**A search among crystals that contain zirconium for a crystal with a given formation energy**

Among 16 crystals that contain zirconium, we seek one whose formation energy equals −3.093 eV/atom within 0.100 eV/atom, evaluating the candidates one after another with PBE in CP2K 2026.2.

The table below gives the known mean atomic mass of each candidate.

| candidate | structure | mean atomic mass (u) |
|---|---|---|
| ZrHf2TiN4 | I-4m2 | 69.01 |
| Zr2HfSiO8 | Cmm2 | 43.08 |
| ZrTiGe2O6 | R3m | 38.03 |
| SrZrSeO2 | P4/mmm | 57.96 |
| SrCaZr2O6 | P4/mmm | 40.61 |
| ZrNbPb2O6 | P4/m | 69.45 |
| Zr2HfSn3N8 | C2/m | 59.22 |
| ZrNb3Mo2N6 | P3m1 | 53.82 |
| ZrHfTi2N4 | I-4m2 | 52.68 |
| SrZrAs2 | R-3m | 82.17 |
| Sc5ZrN6 | C2/m | 33.34 |
| Zr2HfO6 | C2 | 50.77 |
| ZrCo6SiGe5 | P-6m2 | 64.31 |
| ZrTa3Si2Ge2 | Fmmm | 104.44 |
| Zr3Hf3O2 | C2 | 105.14 |
| BaSrZrTiO6 | Pmm2 | 46.00 |

Since earlier results for crystals that contain zirconium show a higher mean atomic mass mostly accompanying a higher formation energy, the search among them relied on this tendency.

For the first candidate, ZrHf2TiN4, the calculation gives −1.780 eV/atom. To bring the result down, we choose a crystal with a lower mean atomic mass, SrCaZr2O6 at 40.61 u, which gives −3.198 eV/atom. A straight line through the last two results puts the target at a mean atomic mass of about 42.71 u. Of the remaining candidates, Zr2HfSiO8 comes closest (43.08 u), and it gives −3.118 eV/atom. Its value matches the target of −3.093 eV/atom within the tolerance, so this crystal is the one the search was looking for.